# Tuning the mean nearest-neighbour distance of Al3GaSb2P2 (P-4m2) by varying the biaxial strain in the (001) plane

We look for the biaxial strain in the (001) plane that brings the mean nearest-neighbour distance of Al3GaSb2P2 (P-4m2) to 2.5113 Å, with a tolerance of 0.0010 Å, using SevenNet-l3i5 calculations in SevenNet. The runs are restricted to 0, +1, +2 and +3 %, and no other settings can be used.

We start at 0 %, which gives 2.4942 Å. The current value is too low, and stretching a crystal usually moves its atoms apart. This points towards +1 %, where the result is 2.5023 Å.

A straight line through the last two runs reaches the target at about +2.1 %. The nearest available setting is +2 %, which gives 2.5106 Å. This is within the tolerance, so the search stops here.